Pressure as a route to a target lattice parameter c in YB2 (P6/mmm)

For YB2 (P6/mmm), the aim is a lattice parameter c of 3.80 Å, within 0.01 Å, and the pressure needed for it is sought through calculations with PBEsol in the unnamed plane-wave code. Runs could be performed at 0, 3, 6 and 12 GPa and at no other settings.

At 0 GPa, the first run yields 3.82 Å. The value so far was too high. Since pressure usually shortens the lattice parameters, the next run moved to 6 GPa, which gave 3.78 Å. On a straight line through the two latest results, the target falls at about 3.0 GPa, and the run at 3 GPa, the nearest available setting, gives 3.80 Å. That result is within the tolerance, and no further runs were needed.